The task was to find the biaxial strain in the plane normal to [111] that brought the shortest interatomic distance of AlN (zinc blende) to 1.874 Å, within 0.001 Å. Each run was an r2SCAN calculation done in the unnamed code. We restricted ourselves to -1.67, -1.25, -0.83, -0.42 and 0 %, because no calculations could be carried out at any other setting.

Our first run was at 0 %. It gave 1.892 Å. At this point the value was too high. We knew that stretching a crystal usually moves its atoms apart, so we chose -0.83 % as the next setting, on the side that this pointed to. It gave 1.881 Å. A straight line through the last two runs reached the target at about -1.36 %. The nearest setting available was -1.25 %, which gave 1.876 Å. The value moved toward the target but did not reach it. We went further to -1.67 %, which gave 1.871 Å. The search ended without a setting that worked. The target of 1.874 Å lay between the results for -1.67 % and -1.25 %, which were neighbours among the available settings, but neither result was within the tolerance. The closer one was -1.25 %, with 1.876 Å. A straight line between the two results reached the target at about -1.42 %.